This section determines the strain along [11-20] under uniaxial stress at which the uniaxial stress of CaCN2 (R-3m) reaches -1.15 GPa, within 0.20 GPa, using SCAN calculations in VASP. Calculations are available only at the settings -2.4, -1.2, +1.2 and +2.4 %.

A first calculation at -2.4 % yields -2.08 GPa.

It is known that more stretching needs more tensile stress. As the result so far is too low, the search moves to -1.2 %, where the value is -1.01 GPa.

With the result inside the tolerance, the search is complete after two runs.